For 12 crystals of space group P6_3/mmc that contain germanium, the question is which one reaches a density of states near the Fermi level of 0.563 states/eV per atom within 0.030 states/eV per atom. One candidate after another is calculated with LDA, using GPAW 26.7.0. Structural relaxation preceded the calculations and was carried out with PBEsol.

The mean atomic mass is already known for every candidate and is listed below.

```
candidate	mean atomic mass (u)
NiPtGe	108.8
Ge	72.6
CrCoGe	61.2
Fe2Ge	61.4
CoNiGe	63.4
Pt2Ge	154.3
CrGe	62.3
MnCoGe	62.2
LaCrGe3	81.8
NiIrGe	107.8
Mn3Ge	59.4
CrNiGe	61.1
```

Earlier results for crystals of space group P6_3/mmc that contain germanium show that those with a higher mean atomic mass mostly have a lower density of states near the Fermi level, and this guides the choice.

1. As a starting point, Ge is calculated, giving a density of states near the Fermi level of 0.442 states/eV per atom.
2. Because the last result is too low, CrGe is chosen next for its lower mean atomic mass, 62.3 u. It yields 0.556 states/eV per atom.

With this value inside the tolerance, the search is complete after two runs.